Using MACE-MPA-0 in MACE, I search for the strain along [001] under uniaxial stress at which the density of CoIrSi2 (P2_1) equals 10.457 g/cm³, within 0.007 g/cm³. I can only run the calculation at the following settings: -2.4, -1.2, 0, +1.2 and +2.4 %.

I start with a run at 0 % and obtain 10.531 g/cm³. My result is too high at this point. Since stretching a crystal usually lowers its density, the next setting should be +2.4 %. It gives 10.457 g/cm³. The result is close enough to the target, so I end the search after two runs.